Question: which of 15 crystals that contain cadmium has a formation energy of -1.2460 eV/atom, within 0.0500 eV/atom? Method: PBEsol in Quantum ESPRESSO 7.5, one candidate per run.

Earlier calculations provide these values of the mean nearest-neighbour distance:

```
candidate            mean nearest-neighbour distance (Å)
CaCd2 (I4/mmm)                                     3.080
GaInCd4O6 (P2/m)                                   2.195
Zn2CdS3 (P3m1)                                     2.347
Cd4TeS3 (P3m1)                                     2.557
CaAlCd (P-62m)                                     2.927
Ta2CdO6 (C2/m)                                     1.918
Zn2CdO3 (I4/mmm)                                   2.100
MgCdTeSe (Pmm2)                                    2.655
ZnCdC2O6 (R32)                                     1.470
MgCd5O6 (P31m)                                     2.094
Mg2Cd2TeSeS2 (Amm2)                                2.535
Zn3CdTeS3 (P3m1)                                   2.385
Cd2SeS (R3m)                                       2.553
CdSnTeSe (P4mm)                                    2.863
CrCdFeCo (F-43m)                                   2.606
```

Earlier data on crystals that contain cadmium link the mean nearest-neighbour distance to the formation energy. A larger mean nearest-neighbour distance there mostly means a higher formation energy. This directs the search.

The first candidate is Ta2CdO6. Its formation energy comes out at -2.5129 eV/atom.

Too low. CrCdFeCo is chosen next for its larger mean nearest-neighbour distance of 2.606 Å. The result is 0.5350 eV/atom.

A straight line through the last two results puts the target at a mean nearest-neighbour distance of about 2.204 Å. Of the candidates left, GaInCd4O6 comes nearest, with 2.195 Å. It gives -1.0929 eV/atom.

Linear estimate from the last two results: mean nearest-neighbour distance of about 2.156 Å. Nearest remaining candidate: Zn2CdO3, at 2.100 Å. Result: -1.1850 eV/atom.

This is too high. A crystal with a smaller mean nearest-neighbour distance is next: MgCd5O6, with 2.094 Å. It gives -1.2781 eV/atom.

This crystal is the match. The search took five runs.